Minimum direct gap of GaB4N5 (R3m) as a function of biaxial strain in the (10-10) plane

The task is to find the biaxial strain in the (10-10) plane at which the minimum direct gap of GaB4N5 (R3m) reaches 2.889 eV, within 0.030 eV. r2SCAN calculations in VASP 6.6.1 provide the answer. The setup permits calculations at -1, 0, +1 and +2 % and at no other settings.

We start at 0 % and obtain 3.402 eV. The value exceeds the target. A single run gives no direction, so we try +1 % next and get 3.141 eV. A straight line through the last two runs reaches the target at about +2.0 %. The nearest available setting is +2 %, which gives 2.889 eV. That meets the target of 2.889 eV within the tolerance, and the search stops.